## A search through crystals that contain aluminium for a wanted value of formation energy

Problem: among 14 crystals that contain aluminium, find one with a formation energy within 0.100 eV/atom of -2.948 eV/atom. Method: MACE-MPA-0, in MACE, calculating one candidate after another.

Earlier calculations give the volume per atom of each candidate, listed in the table below.

```
candidate          volume per atom (Å³)
Al2CoPt (Imm2)                     13.2
AlIn3N4 (P-43m)                    14.5
Al3InS6 (R3)                       18.7
SrAl2PbO6 (R32)                    11.1
AlGa2In3Sb6 (Cm)                   32.8
YSc2Al2N5 (R-3m)                   10.9
Ti2TaAl6 (C222)                    16.7
Al4Sb3N (P-43m)                    23.4
Y2ScAlO6 (P-6m2)                   13.0
AlNi2Sb (P4mm)                     15.0
AlB2Sb2P (P3m1)                    18.6
MgHfAl2O6 (I-42m)                   9.7
Ti2Al3Co (Pmm2)                    14.8
Al4As3P (R3m)                      22.7
```

Earlier calculations on crystals that contain aluminium show that the formation energy mostly increases with the volume per atom. This rule, which we apply only to crystals that contain aluminium, guides the choice.

The first candidate is AlGa2In3Sb6, and its formation energy comes out as -0.133 eV/atom.

Too high. We therefore choose AlB2Sb2P, whose volume per atom is smaller (18.6 Å³), and find 0.223 eV/atom.

This goes against our rule of thumb: AlB2Sb2P lies further from the target. Clearly the volume per atom does not decide everything, and the search goes on. Since the value is too high, we look for a smaller volume per atom. MgHfAl2O6, at 9.7 Å³, gives -2.997 eV/atom.

The result fits the target of -2.948 eV/atom, so this is the crystal we wanted. In all, the search took three runs.